### Finding a target substitution energy among point defects in crystals that contain aluminium

The goal here is to find, among 13 point defects in crystals that contain aluminium, one with a substitution energy of 2.136 eV, within 0.100 eV. Candidates were calculated one after another with PET-MAD-S 1.6 in UPET. For reference, here is the change in volume per atom of every candidate, taken from previous calculations.

```
candidate    crystal structure                      defect  change in volume (%)
AlNi                 CsCl type  Hg-doped, cell of 32 atoms                 2.035
Hf3Nb3Al2C4              P-3m1  Si-doped, cell of 36 atoms                 2.483
Ti2AlNi2Sb                 R3m  Zr-doped, cell of 24 atoms                 1.590
Al2CuRu                 P4/mmm  Si-doped, cell of 32 atoms                −0.467
ScAl                 CsCl type  Ti-doped, cell of 32 atoms                −1.143
TiTaAl4                   Amm2  Nb-doped, cell of 36 atoms                 0.041
Al3Ru4Mo                I4/mmm  Ir-doped, cell of 32 atoms                 0.204
Al2BAs3                   P3m1  Se-doped, cell of 24 atoms                −0.070
ScAl2InN4                  R3m  Hg-doped, cell of 32 atoms                 0.705
AlAu4                     R-3m  In-doped, cell of 35 atoms                 1.622
Ti3AlC                   Pm-3m   B-doped, cell of 35 atoms                 1.009
Al3In2As3P2                R3m  Si-doped, cell of 30 atoms                 0.941
Al2Ga4SbAs5                 Pm  Ge-doped, cell of 48 atoms                −1.038
```

Earlier data on point defects in crystals that contain aluminium point the way here. Those with a larger change in volume per atom mostly show a higher substitution energy.

1. A first calculation for Nb-doped TiTaAl4 yields a substitution energy of −0.324 eV.
2. Below the target, so the search turns to a larger change in volume per atom. For Si-doped Hf3Nb3Al2C4, with a change in volume per atom of 2.483 %, the result is 2.291 eV.
3. A straight line through the last two results puts the target at a change in volume per atom of about 2.338 %. Of the crystals left, Hg-doped AlNi comes nearest (2.035 %), and it gives 2.112 eV.

So this is the crystal we were after, and no further candidates need checking.